Searching crystals of space group P3m1 for a chosen effective electron mass

Among 10 crystals of space group P3m1, one was sought with an effective electron mass of 0.511 mₑ, within 0.030 mₑ. The LDA calculations, run in VASP, took one candidate at a time.

For each candidate, the band gap was known from previous calculations. These values are collected in the following table.

```
candidate    band gap (eV)
Si5SnC6                0.7
Ga4TeSe2S              0.5
Ga3InSe3S              0.8
LaLuO3                 4.1
Mo2Se3S                0.6
MgZrN2                 2.2
Al3In3As5P             0.5
HfSiC2                 1.1
Rb2KTaNb2O9            1.9
CdZnS2                 1.2
```

For crystals of space group P3m1, earlier results suggested that a larger band gap usually meant a larger effective electron mass, so the search followed that lead.

The search began with MgZrN2, which gave 0.811 mₑ. The value was too high, pointing to a smaller band gap. The next candidate, CdZnS2 with 1.2 eV, gave 0.138 mₑ. A linear estimate from the last two results pointed to a band gap of roughly 1.8 eV. The closest candidate left was Rb2KTaNb2O9 (1.9 eV), which gave 0.488 mₑ. This was the crystal in question, since its value lay within the tolerance of the target.